Among 10 crystals of space group P3m1 that contain tin, we look for one with a density of 7.945 g/cm³, to within 0.200 g/cm³. Calculations use SevenNet-l3i5 in SevenNet 0.13.0, one candidate per run. The mean atomic mass of each candidate is already known and listed below:

| candidate | mean atomic mass (u) |
|---|---|
| MgSnAs2 | 73 |
| CuAgSn3 | 106 |
| MgSnP2 | 51 |
| In2PdSn | 114 |
| NiCu2AuSn4 | 107 |
| MoGeSnC | 75 |
| CuAuSn2 | 124 |
| AuPdSnSb | 136 |
| MgZn2SnO4 | 42 |
| MgSnN2 | 43 |

We choose candidates with one rule in mind: in earlier results for crystals of space group P3m1 that contain tin, those with a higher mean atomic mass mostly had a higher density. Candidate one: CuAgSn3. Result: 7.472 g/cm³. That's too low, so next is a crystal with a higher mean atomic mass: In2PdSn, at 114 u. It gives 7.823 g/cm³. The value is within the tolerance, so the search ends with this crystal after two runs.